**How the biaxial strain in the (0001) plane sets the minimum optical phonon frequency of GaAlN2 (P3m1)**

For GaAlN2 (P3m1), we look for the biaxial strain in the (0001) plane that brings the minimum optical phonon frequency to 197 cm⁻¹, allowing a tolerance of 1 cm⁻¹. Each run is a PET-MAD-S 1.6 calculation in UPET 0.3.1. Keep in mind that runs are possible at -3, -1.5, 0, +1.5 and +3 % and at no other settings.

We begin at +1.5 %, which gives 194 cm⁻¹.

Since the result is too low and one run does not show which way to move, a second run follows at +3 %. It yields 197 cm⁻¹.

This value is close enough to the target, so the search is finished.